## Which of the crystals with the cubic Laves structure reaches the wanted density

Among 13 crystals with the cubic Laves structure, which has a density of 19.2 g/cm³, within 0.4 g/cm³? To find out, we calculated the density of one candidate at a time with PBE in the unnamed plane-wave code. We list below the mean atomic mass of all candidates, which is known beforehand.

<table>
<tr><th>candidate</th><th>mean atomic mass (u)</th></tr>
<tr><td>Si2Ge</td><td>42.9</td></tr>
<tr><td>Zr2O</td><td>66.1</td></tr>
<tr><td>CsRh2</td><td>112.9</td></tr>
<tr><td>Ni2Cu</td><td>60.3</td></tr>
<tr><td>NaIn2</td><td>84.2</td></tr>
<tr><td>Re2W</td><td>185.4</td></tr>
<tr><td>Ca2I</td><td>69.0</td></tr>
<tr><td>BaBe2</td><td>51.8</td></tr>
<tr><td>Ga2I</td><td>88.8</td></tr>
<tr><td>Sr2Be</td><td>61.4</td></tr>
<tr><td>ZnW2</td><td>144.4</td></tr>
<tr><td>WSi2</td><td>80.0</td></tr>
<tr><td>Cu2Au</td><td>108.0</td></tr>
</table>

For crystals with the cubic Laves structure, earlier results indicate that the density is mostly higher where the mean atomic mass is higher. The choice of candidates follows this trend.

Starting with NaIn2, we obtain a density of 4.8 g/cm³.

This is below the target, so we turned to Re2W, whose mean atomic mass of 185.4 u is higher. Its result is 19.4 g/cm³.

This crystal therefore meets the requirement, and no further candidates need to be calculated.